This section determines the share of Bi replaced by As at which the Poisson's ratio of BaMg2Bi2 (P-3m1) reaches 0.2371, within 0.0010. The question is answered by calculations with PBEsol in VASP. Results can be obtained at 0, 25, 50, 75 and 100 %, and at no other settings.

An initial calculation at 25 % yields 0.2338.
This value is too low, and a single run does not indicate in which direction to proceed. A second run is therefore made at 75 %, giving 0.2207.
The previous step moved away from the target, so the search turns to 0 %, on the opposite side. This yields 0.2371.
The target is thereby reached within the tolerance, and the search closes after three runs.